A minimum direct gap of 1.839 eV, within 0.100 eV, is the target for a search among 11 crystals of space group Pmm2. The calculations use r2SCAN in the unnamed plane-wave code, one candidate after another.

The volume per atom of each candidate is known from earlier calculations and is listed below.

| candidate | volume per atom (Å³) |
|---|---|
| NaLiSb2Se4 | 24.80 |
| CaTi2PbO6 | 12.97 |
| KLaHf2O6 | 13.90 |
| Al3InAs4 | 24.13 |
| AlGa3Sb3P | 26.59 |
| Al3InN4 | 11.54 |
| Al5GaAs6 | 22.86 |
| Al3InSb4 | 30.77 |
| TaAlPb2O6 | 12.25 |
| LaTaPb2O6 | 17.43 |
| Al3InP4 | 21.71 |

Among crystals of space group Pmm2, a larger volume per atom has mostly gone with a smaller minimum direct gap in earlier results, and the search uses this as a guide.

The search starts with NaLiSb2Se4, which gives 0.408 eV. This is too low, so the next candidate has a smaller volume per atom: LaTaPb2O6, at 17.43 Å³. It gives 2.362 eV. The result is too high. A crystal with a larger volume per atom follows, Al3InP4 at 21.71 Å³, and gives 1.842 eV. This crystal meets the target of 1.839 eV within the tolerance and is the one that was looked for.